Task: find the share of Te replaced by Se at which Li2YSbTe4 (P2/m) has a density of 5.002 g/cm³ ± 0.030 g/cm³, using PET-OMAD-S in UPET 0.3.1. The available settings are 0, 25, 50, 75 and 100 %, and no others.

The first run, at 50 %, gives 5.259 g/cm³. The value exceeds the target. To find the direction, a second run is made at 75 %. It gives 5.162 g/cm³.

The step was in the right direction but fell short. Continuing to 100 % gives 5.018 g/cm³. That meets the target 5.002 g/cm³ within the tolerance. Search complete after three runs.